Goal for BaTiO3 (R3m): find the pressure that gives a mean nearest-neighbour distance of 2.0850 Å, to within 0.0020 Å. Runs are done in UPET at the PET-OMAD-S level. Calculations are limited to 0, 4, 8 and 16 GPa.

The first setting tried is 4 GPa, which gives 2.0625 Å. Since the value is too low and the trend is unknown, a test run follows at 16 GPa: 2.0955 Å. Results at 4 GPa and 16 GPa lie on either side of the target. Next, 8 GPa: 2.0846 Å. That is within the tolerance of the target, so the search stops here. By interpolation, the 2.0850 Å mark falls near 8.29 GPa.

All runs described above are listed below in the order they were made.

```
pressure (GPa)  mean nearest-neighbour distance (Å)
4                                            2.0625
16                                           2.0955
8                                            2.0846
```